### Matching a target Debye temperature within a set of crystals that contain sodium

This page tracks a search through 14 crystals that contain sodium for a Debye temperature of 227.08 K within 10.00 K, with each candidate calculated separately in SevenNet 0.13.0 at the SevenNet-0 level. The following table lists the mean atomic mass of all candidates, which is already available.

| candidate | structure | mean atomic mass (u) |
|---|---|---|
| Na4Ta3NbO12 | Im-3m | 45.99 |
| Na2Hf3Cl8 | R-3m | 66.54 |
| Rb3NaMg4F12 | Im-3m | 30.23 |
| Na3Ta2AgSb2O12 | R3 | 48.71 |
| Na3Ti2CoO6 | C2/m | 26.64 |
| Na6I5Cl | C2/m | 67.32 |
| NaBiO3 | C2/m | 55.99 |
| NaLiAl2O4 | C222_1 | 18.49 |
| NaLaSn2O6 | P4/mmm | 49.53 |
| Na2FeCoO4 | P-3m1 | 28.09 |
| NaN3 | R-3m | 16.25 |
| NaCaO2 | P4/mmm | 23.77 |
| KNaGa2O4 | P-1 | 33.19 |
| Na3TiCo2O6 | C2/m | 27.56 |

For crystals that contain sodium, earlier results suggest that the mean atomic mass and the Debye temperature mostly move in opposite directions, so those with a higher mean atomic mass tend to have a lower Debye temperature. This guides the choice. The search begins with Na3Ti2CoO6, at 499.78 K. The target lies below this value. The next crystal should have a higher mean atomic mass, and Na2Hf3Cl8, at 66.54 u, is chosen. Its result is 216.60 K. Below target. A candidate with a lower mean atomic mass is taken: NaBiO3, mean atomic mass = 55.99 u, giving 268.57 K. The search is closed without a match. In the course of three runs, the computed results and the search rule together indicated that the crystal we want should have a mean atomic mass between 55.99 u and 66.54 u, yet none of the candidates still left to try has a mean atomic mass in that span. The closest we came was with Na2Hf3Cl8, at 216.60 K.